**Picking one of the crystals of space group P3m1 by its minimum direct gap**

Take 9 crystals of space group P3m1. We look for a minimum direct gap of 3.068 eV, with a tolerance of 0.100 eV. We calculate one crystal after another with PBE in ABINIT.

Here is the formation energy of each candidate. We know these from earlier calculations.

| candidate | formation energy (eV/atom) |
|---|---|
| YAl4GaN6 | -1.13 |
| Mg2ZnCd3Se5S | -0.83 |
| LuYO3 | -3.46 |
| MgZn5Cd2Se8 | -0.73 |
| AlIn3N4 | -0.18 |
| Zn6Se5S | -0.72 |
| Y3Al3Ga2N8 | -1.01 |
| AlGaSbAs | -0.26 |
| Al3InN4 | -0.93 |

Earlier results give us a hint for crystals of space group P3m1. Those with a higher formation energy mostly have a smaller minimum direct gap. We let this guide the choice.

1. We calculate MgZn5Cd2Se8 first and get 0.874 eV.
2. That is too low. So we want a crystal whose formation energy is lower. We take LuYO3, with a formation energy of -3.46 eV/atom. It gives 4.121 eV.
3. That is too high. So we want a crystal whose formation energy is higher. We take YAl4GaN6, with a formation energy of -1.13 eV/atom. It gives 2.682 eV.

Look at the window first. By our rule and the results, the formation energy we want sits between -3.46 eV/atom and -1.13 eV/atom. Now look at what is left to try. Nothing untried lands between those two values. The nearest result came from YAl4GaN6, with 2.682 eV.